Calculations with r2SCAN, run in GPAW, were used to find the pressure that brings the mean nearest-neighbour distance of ReB2 (P6_3/mmc) to 1.9436 Å, allowing a deviation of 0.0005 Å. Calculations for this entry are available only at 0, 1.5, 3 and 6 GPa.

The search begins at 0 GPa, where the result is 1.9539 Å. The value so far is too high, and since pressure usually brings the atoms closer together, the next setting to try is 1.5 GPa, which gives 1.9513 Å.

By a linear estimate from the last two runs, the target should lie near 5.9 GPa. Using the closest available setting, 6 GPa, gives 1.9435 Å. With this the result falls inside the tolerance, so no further runs are needed.